**Which of the crystals of three elements has the wanted minimum direct gap?**

Here the question was which of 10 crystals of three elements reaches a minimum direct gap of 1.804 eV, to within 0.070 eV. The candidates were done one after another with AM05 in SIESTA.

The table below gives the mean atomic mass of each candidate, which was known in advance.

```
candidate         structure  mean atomic mass (u)
CsSnI3     cubic perovskite                 126.5
Zn3Sn2O5               Imm2                  51.4
Ca4IBr7                  Cm                  70.5
TaNO                 P2_1/c                  70.3
BaMg2Sb2              P-3m1                  85.9
Mg2ZnS3               P-3m1                  35.0
NbNO                 I4_1md                  41.0
SnPbO3               I4/mcm                  74.8
TlCu2Br3               Cmcm                  95.2
HgZnTe2                 R3m                 130.3
```

A helpful pattern from earlier work on crystals of three elements is that those with a higher mean atomic mass mostly have a smaller minimum direct gap. We can use that to decide which candidate to try. The search begins with TaNO. Its minimum direct gap is 2.077 eV. The result is above the target. I therefore moved to a crystal with a higher mean atomic mass, namely BaMg2Sb2 (85.9 u), which gives 1.580 eV. A straight line through the last two results puts the target at a mean atomic mass of about 78.9 u. Of the crystals left, SnPbO3 comes nearest (74.8 u), and it gives 1.813 eV. This is close enough to the target of 1.804 eV, so the search ends here, after three runs.